## SrZrGa4Pd4 (P4mm): locating the biaxial strain in the (001) plane that yields a chosen density

The question is at which biaxial strain in the (001) plane the density of SrZrGa4Pd4 (P4mm) reaches 7.84 g/cm³, within 0.01 g/cm³. Calculations with PBE in VASP are used to answer it. Only the settings -4.5, -3, -1.5 and 0 % were available for the calculations.

The series began at 0 %, with a result of 7.76 g/cm³. Given that stretching a crystal usually lowers its density, a value that is too low indicates on which side the next setting should lie. Accordingly, -1.5 % was chosen and gave 7.84 g/cm³. This result falls within the accepted tolerance around the target of 7.84 g/cm³. No further setting was tested.